Let me now determine at which pressure the lattice parameter c of Si5Ge3 (Cmm2) equals 5.5992 Å to within 0.0050 Å. I calculate it with CHGNet 0.3.0, running the chgnet package. Keep in mind that the only settings I am able to compute are 0, 2, 4 and 6 GPa.

My first calculation is at 0 GPa. It gives 5.6330 Å.

I have a value that is too high. Because pressure usually shortens the lattice parameters, the next setting to try is 2 GPa, and it yields 5.5991 Å. That meets the target: at 2 GPa the value is 5.5991 Å, and it took two runs.